## Setting the lattice parameter c of Ti (hcp) by adjusting the pressure

Question: for which pressure is the lattice parameter c of Ti (hcp) equal to 4.624 Å, within 0.008 Å? I settle it with calculations at the MEAM level in LAMMPS 22 Jul 2025. For the calculations, I am limited to 0, 5, 10 and 15 GPa.

My first calculation is at 0 GPa, and the result is 4.687 Å. 10 GPa is the next setting I try, because the value is too high and pressure usually shortens the lattice parameters. It yields 4.575 Å.

From the last two points, a straight line gives roughly 5.6 GPa. The closest setting I can use is 5 GPa, and it gives 4.627 Å. I am now within the tolerance of the target and stop after three runs.